Which of 13 crystals of three elements has a maximum zone-centre phonon frequency without LO shift of 704.5 cm⁻¹, within 20.0 cm⁻¹? We calculate the maximum zone-centre phonon frequency without LO shift for one candidate at a time with revPBE+D3 in SIESTA. Earlier calculations give the volume per atom of each candidate:

| candidate | structure | volume per atom (Å³) |
|---|---|---|
| SrSnO3 | Imma | 13.96 |
| Al5SbP4 | I-4 | 22.05 |
| Al5BiP4 | I-4 | 22.40 |
| Sr2CaO3 | P-3m1 | 16.17 |
| MgZnO2 | Pmn2_1 | 12.41 |
| MgSiN2 | I-42d | 10.72 |
| Hg3SeS2 | Imm2 | 27.09 |
| Zn2SeS | P-4m2 | 20.84 |
| GaIn2Sb3 | I-4m2 | 33.86 |
| Zn2CdTe3 | C222_1 | 30.98 |
| AlGaO3 | R3c | 9.29 |
| Ga2TeSe | R3m | 28.65 |
| RbLuSe2 | R-3m | 30.09 |

Earlier results for crystals of three elements link the two properties: a larger volume per atom usually means a lower maximum zone-centre phonon frequency without LO shift. We use this to choose. We start with Al5BiP4, which gives 433.3 cm⁻¹. Since the value is too low, the next candidate has a smaller volume per atom. That is MgZnO2, with 12.41 Å³. Its result is 534.0 cm⁻¹. That is too low. So we take a crystal with a smaller volume per atom: AlGaO3, at 9.29 Å³. It gives 713.4 cm⁻¹. This crystal fits. No further candidate is needed.